## Setting the biaxial strain in the (001) plane to match a wanted minimum optical phonon frequency for CaCdSn2 (P4/mmm)

This search looks for the biaxial strain in the (001) plane that brings the minimum optical phonon frequency of CaCdSn2 (P4/mmm) to 47.34 cm⁻¹ within 1.00 cm⁻¹, using VASP 6.6.1 with PBE. You can choose from -1.2, 0, +1.2 and +2.4 %. Other settings cannot be run.

To begin, we calculate at +2.4 %. The result is 37.30 cm⁻¹. With the first run at the end of the range already too low, every remaining candidate lies on one side. The workflow picks +1.2 % and obtains 41.46 cm⁻¹. The last two results, joined by a straight line, point to about −0.5 %. Running at the nearest available setting, 0 %, gives 47.81 cm⁻¹. This meets the target within the tolerance. The search took three runs in total.